Finding the thickness of a film with (010) faces that gives CsRbSiI5Br (Imm2) a set electron affinity

The electron affinity of CsRbSiI5Br (Imm2) depends on the thickness of a film with (010) faces. We look for the setting that gives 5.64 eV, within 0.04 eV. Each run uses LDA in CP2K 2026.2. PBEsol provides the relaxed structures. The calculations here start from them. We can run the calculation only at 4, 7.9, 11.9 and 15.9 Å.

Run one uses 11.9 Å and yields 5.55 eV. This is below the target. We do not yet know the direction, so a second run at 15.9 Å follows. It yields 5.64 eV. This lies within the tolerance of the target, so the search ends.